The formation energy as a criterion for choosing among crystals of space group P2_1/c

Among 13 crystals of space group P2_1/c, one with a formation energy of -2.1344 eV/atom, within 0.1000 eV/atom, is wanted. Calculations with MACE-MPA-0 in MACE treat one candidate at a time.

Earlier calculations give the volume per atom of every candidate. These values are collected in the following table.

| candidate | volume per atom (Å³) |
|---|---|
| SnPSe3 | 27.791 |
| TaNO | 10.864 |
| CaLa2HfO6 | 14.679 |
| YNbO4 | 13.626 |
| TaPO | 14.399 |
| TaIrO4 | 10.606 |
| TaRuO4 | 10.556 |
| TaSbO | 18.158 |
| SiSnSe4 | 24.575 |
| YScTi2O6 | 12.034 |
| TaAsO | 15.849 |
| Ca2Bi2O5 | 17.069 |
| VInSe4 | 22.392 |

Earlier work on crystals of space group P2_1/c shows a common tendency. Those with the larger volume per atom mostly also have the higher formation energy. The next candidate is chosen with this in mind. The first candidate is YScTi2O6. Its formation energy comes out as -3.1819 eV/atom. The value lies below the target. A larger volume per atom is called for, and Ca2Bi2O5, at 17.069 Å³, gives -2.1218 eV/atom. This value is close enough to the target of -2.1344 eV/atom. The search among the crystals ends here.